Aim: find the strain along [0001] under uniaxial stress at which SiSnC2 (P6_3mc) has a minimum direct gap of 2.191 eV, within 0.008 eV. The runs use PBE in the unnamed plane-wave code. For reference, the available settings are -1.5, -1, -0.5 and 0 %, and no others.

Starting at 0 %, the result is 2.080 eV. As the opening run used the end-most setting and the result was too low, the search can only go one way from here. -1 % gave 2.193 eV. Inside the tolerance, so no further runs are needed. Two runs in all. If one interpolates between the runs, the setting for exactly 2.191 eV comes out near -0.982 %.